This memo sets out a search for the strain along [0001] under uniaxial stress giving VMo2Si2N5 (R3m) a mean nearest-neighbour distance of 1.9762 Å within 0.0005 Å, using PET-OMAD-S calculations in UPET 0.3.1. Runs are limited to -1.5, -0.75, 0, +0.75 and +1.5 %, and no intermediate settings are available.

At 0 % the result is 1.9809 Å.
Because stretching a crystal usually moves its atoms apart, a value that is too high points towards -1.5 %. That setting is run next and yields 1.9761 Å.
The value falls within tolerance, which concludes the search after two runs.
By interpolation between the runs, the value would be exactly 1.9762 Å at roughly -1.469 %.